This search goes through 11 crystals that contain phosphorus to find one with a maximum atomic spin moment of 1.87 μB, within 0.20 μB. The maximum atomic spin moment is calculated with PBE+U in VASP, one candidate at a time.

The table below collects the volume per atom for all candidates, known from earlier calculations.

| candidate | volume per atom (Å³) |
|---|---|
| CrSb6P2O16 (C2) | 14.2 |
| Li3VP2O8 (C2/m) | 10.0 |
| RbV3P5O19 (P1) | 14.5 |
| Gd4Mn2P5 (P-3m1) | 20.6 |
| Eu2LuNi2P3 (Cmcm) | 19.1 |
| Eu2Ni12SiP6 (P-6) | 12.8 |
| MnP2F12 (I-42d) | 13.9 |
| K2MnP2O7 (P-42_1m) | 16.0 |
| CdNi2P2O8 (Fddd) | 12.1 |
| Zn2CrP2O9 (C2) | 13.4 |
| V2PO5 (C2/c) | 11.8 |

Since earlier results for crystals that contain phosphorus show that a larger volume per atom mostly comes with a larger maximum atomic spin moment, the volume per atom gives us a hint about where to look.

1. As a first try, Gd4Mn2P5 gives 6.90 μB.
2. Because the result is too high, we choose Zn2CrP2O9, whose volume per atom of 13.4 Å³ is smaller. Its result is 2.23 μB.
3. From the last two results, a linear estimate points to a volume per atom of roughly 12.8 Å³. We try Eu2Ni12SiP6, whose volume per atom of 12.8 Å³ is nearest, and obtain 6.64 μB.
4. The result for Eu2Ni12SiP6 moved away from the target, against the rule of thumb. So volume per atom is not all that counts, and the search continues. Because the result is too high, we choose Li3VP2O8, whose volume per atom of 10.0 Å³ is smaller. Its result is 1.91 μB.

This crystal matches the target, which ends the search after four runs.